Among 8 films that contain phosphorus, we searched for one with an ionisation energy of 4.674 eV, within 0.070 eV, calculating one candidate at a time with the unnamed code at the PBEsol level.

The mean nearest-neighbour distance of each candidate is known from earlier calculations and is listed in the following table.

```
candidate        crystal structure    film  mean nearest-neighbour distance (Å)
B2PN(11-20)                   P3m1   8.6 Å                               1.6261
Ca2PN3(001)                   Cmce  11.2 Å                               1.8741
BaAgP(11-20)              P6_3/mmc   8.9 Å                               2.6929
Na2PS3(110)                   C2/m   5.6 Å                               2.2828
CaCdGeP2(11-20)             P6_3mc   5.9 Å                               2.4808
CsCd4P3(11-20)                R-3m   4.3 Å                               2.6204
SbPO4(010)                  P2_1/m   7.3 Å                               1.6465
AlIn4Sb2P3(010)                R3m   4.3 Å                               2.4996
```

Among films that contain phosphorus, a larger mean nearest-neighbour distance has mostly gone with a lower ionisation energy in earlier results, and the choice of candidates is guided by this.

Calculated first, CsCd4P3(11-20) has an ionisation energy of 3.372 eV. Being too low, this led us to a candidate with a smaller mean nearest-neighbour distance, namely Na2PS3(110) (2.2828 Å), for which the calculation gives 4.988 eV. The value lies above the target, and the next candidate, CaCdGeP2(11-20), has a larger mean nearest-neighbour distance of 2.4808 Å. It yields 4.677 eV. Since this lies within the tolerance, this crystal is the one that was looked for, and three runs were needed in all.